Let's find which of 10 crystals that contain zirconium reaches a band gap of 1.1 eV, within 0.1 eV. The band gap of each candidate comes from PBEsol in SIESTA, one at a time. Before these calculations, the crystal structures had already been relaxed with PBE. The mean atomic mass of every candidate is known in advance, so here it is.

```
candidate,structure,mean atomic mass (u)
ZrFePdSi2,I-4m2,62
CsLaZr2O6,Amm2,55
Zr4Hf2C3N3,C2/m,67
ZrGeO4,Cmmm,38
Zr4AlInC2,P-6m2,66
K2MgZrO4,F-43m,32
ZrHf2CN2,I4/mmm,81
Zr2Co2SbP,R3m,76
ZrWN2,P3m1,76
ZrTiS4,P2_1/m,45
```

So for crystals that contain zirconium, the earlier results suggest a rule: when the mean atomic mass is higher, the band gap is mostly smaller. We use that to pick candidates.

First we calculate Zr4AlInC2. The result is 0.0 eV. The value is below the target, so we move to ZrTiS4, with its lower mean atomic mass of 45 u. It gives 0.5 eV. We're under the target, so the next candidate should have a lower mean atomic mass. ZrGeO4 has 38 u, and it comes out at 1.0 eV. So this crystal is the match, and the search ends after three runs.